Task: find the pressure at which the lattice parameter c of TaNb2CN2 (C2/m) reaches 5.3591 Å, within 0.0020 Å. Calculations with MACE-MPA-0 in MACE answer this. Runs are possible only at 0, 4, 8 and 12 GPa.

The first run, at 0 GPa, gives 5.4043 Å. Current value: too high. It is known that pressure usually shortens the lattice parameters. Accordingly, 4 GPa comes next and gives 5.3873 Å.

From the last two runs, a linear estimate gives roughly 10.6 GPa. 12 GPa is the nearest setting on offer, and it yields 5.3581 Å. That is within the tolerance of the target, so the search ends.